## PdTe (NiAs type): pressure for a specified c-axis phonon-limited resistivity at 300 K

For PdTe (NiAs type), the pressure giving a c-axis phonon-limited resistivity at 300 K of 16.08 μΩ cm, within 0.05 μΩ cm, is located through PBEsol calculations in the unnamed code. Calculations can be set up at 0, 1, 2 and 3 GPa and at no other settings.

Run 1 is at 0 GPa: 16.84 μΩ cm. The first run already used a setting at the end of the range, and its value came out too high. That leaves only the settings on one side of it, so the next run uses 1 GPa. It gives 16.43 μΩ cm.

A linear estimate from the last two runs puts the target at about 1.9 GPa. The run at 2 GPa, the closest setting, gives 16.08 μΩ cm. With this result inside the tolerance, the search ends. It took three runs.